This section searches 13 crystals with the half-Heusler structure for one whose band gap is 1.68 eV, within 0.06 eV. Each candidate is calculated separately with HSE06 in VASP 6.6.1. The crystal structures were relaxed beforehand with PBEsol, a different method from the one used for these values. For each candidate, the mean atomic mass is known in advance. The values are:

<table>
<tr><th>candidate</th><th>mean atomic mass (u)</th></tr>
<tr><td>LiZnN</td><td>28.78</td></tr>
<tr><td>TiNiSi</td><td>44.88</td></tr>
<tr><td>CaAuP</td><td>89.34</td></tr>
<tr><td>LiAgS</td><td>48.96</td></tr>
<tr><td>YPtSb</td><td>135.25</td></tr>
<tr><td>TiNiGe</td><td>59.73</td></tr>
<tr><td>NbFeSb</td><td>90.17</td></tr>
<tr><td>TiRhSb</td><td>90.85</td></tr>
<tr><td>LiMgP</td><td>20.74</td></tr>
<tr><td>LiZnAs</td><td>49.08</td></tr>
<tr><td>TiNiSn</td><td>75.09</td></tr>
<tr><td>ZnHF</td><td>28.46</td></tr>
<tr><td>HfPtGe</td><td>148.73</td></tr>
</table>

Earlier results for crystals with the half-Heusler structure show that a higher mean atomic mass mostly goes with a smaller band gap. This tendency guided the choice of candidates.

1. The search begins with CaAuP, which gives 0.00 eV.
2. Since the result is too low, ZnHF is chosen next for its lower mean atomic mass of 28.46 u. Its calculated value is 3.50 eV.
3. The straight line through the two latest results indicates a mean atomic mass of about 60.12 u. Among those left, TiNiGe, at 59.73 u, is nearest. It yields 0.86 eV.
4. A linear estimate based on the two most recent results suggests a mean atomic mass near 50.02 u. Calculated next is LiZnAs, the nearest remaining at 49.08 u, giving 1.67 eV.

Its value lies within the tolerance, and it is thus the crystal sought.